The aim is to locate the strain along [001] under uniaxial stress for which the volume per atom of SnO (P4/nmm) comes to 17.856 Å³ within 0.020 Å³, using PBE+D3(BJ) in VASP. The choice is restricted to 0, +0.8, +1.6 and +2.4 %, since those are the only settings at which runs can be made.

A first calculation at 0 % comes out at 17.486 Å³. The value so far is too low, and since stretching a crystal usually gives it more volume, the next setting to try is +0.8 %, which gives 17.605 Å³.

From a straight line through the last two runs, the target should be met at around +2.49 %. The closest setting is +2.4 %, and it gives 17.846 Å³. This is close enough to the target of 17.856 Å³, and the search ends after three runs.